### Tuning the volume per atom of TiO2 (P2_1/c) through the biaxial strain in the (100) plane

Using PBEsol in VASP 6.6.1, we search for the biaxial strain in the (100) plane that gives TiO2 (P2_1/c) a volume per atom of 9.851 Å³, within 0.020 Å³. The choice is limited to 0, +1, +2 and +3 %, because runs were possible only at these settings.

Starting at 0 % gives a value of 9.560 Å³. Up to this point the value was too low. It is known that stretching a crystal usually gives it more volume, so the search moved to +2 % and obtained 9.849 Å³. This is within the tolerance, so the search ended after two runs.